The question is at which pressure the mean nearest-neighbour distance of TiTaSiC (R3m) reaches 2.274 Å, within 0.001 Å. Calculations with PBE in GPAW answer it. The permitted settings are 0, 1.5, 3, 4.5 and 6 GPa. Runs at other settings are not possible.

A first calculation at 0 GPa yields 2.292 Å. It is known that pressure usually brings the atoms closer together. The value reached so far is too high. The next run therefore uses 1.5 GPa. Its result is 2.286 Å. Drawing a straight line through the last two results gives about 4.5 GPa. The closest setting available is 4.5 GPa. It yields 2.274 Å. This is close enough to the target. No further runs are needed.

Every run is listed in the table that follows. The rows keep the order in which the runs were made.

| pressure (GPa) | mean nearest-neighbour distance (Å) |
|---|---|
| 0 | 2.292 |
| 1.5 | 2.286 |
| 4.5 | 2.274 |